# Screening crystals that contain iron for a given degree of spin polarisation near the Fermi level

Which of 10 crystals that contain iron has a degree of spin polarisation near the Fermi level of 32.28 %, within 2.00 %? To answer this, the degree of spin polarisation near the Fermi level is computed with PBE, using ABINIT 10.8.3, for one candidate at a time.

Each candidate's mean atomic mass is known beforehand and appears in the following table.

```
candidate    structure  mean atomic mass (u)
FeB               Cmcm                 33.33
FeGe             P2_13                 64.24
Ba2VFeO6        P4/mmm                 47.74
Fe2Ni      cubic Laves                 56.79
TaFePb2S6        Fm-3m                 84.36
TiFeO3             R-3                 30.34
Fe2BSb            P2_1                 61.06
FeB               Pnma                 33.33
FeCoB2          Pmn2_1                 34.10
FeCoB2            Amm2                 34.10
```

The choice is guided by earlier results for crystals that contain iron, in which a higher mean atomic mass was mostly accompanied by a lower degree of spin polarisation near the Fermi level. Starting with FeGe, the search obtains a degree of spin polarisation near the Fermi level of 65.23 %. Since the result is above the target, a crystal with a higher mean atomic mass is chosen next. This is TaFePb2S6, whose mean atomic mass is 84.36 u, and its result is 32.48 %. Since this result is within the tolerance of the target value, the search among the candidates is complete.